Calculations with r2SCAN in GPAW determine the pressure at which TiTaMoC3 (P3m1) has a mean nearest-neighbour distance of 2.152 Å, to within 0.002 Å. Runs are available only at 0, 4, 8, 12 and 16 GPa.

Run 1 at 0 GPa yields 2.186 Å. The last result was too high. Given that pressure usually brings the atoms closer together, 8 GPa is chosen next. It yields 2.168 Å. The last two runs, joined by a straight line, put the target near 15.1 GPa. The run at 16 GPa, the closest setting available, gives 2.151 Å. This meets the target of 2.152 Å within tolerance, so no further runs are needed.

Complete run log, in sequence:

| pressure (GPa) | mean nearest-neighbour distance (Å) |
|---|---|
| 0 | 2.186 |
| 8 | 2.168 |
| 16 | 2.151 |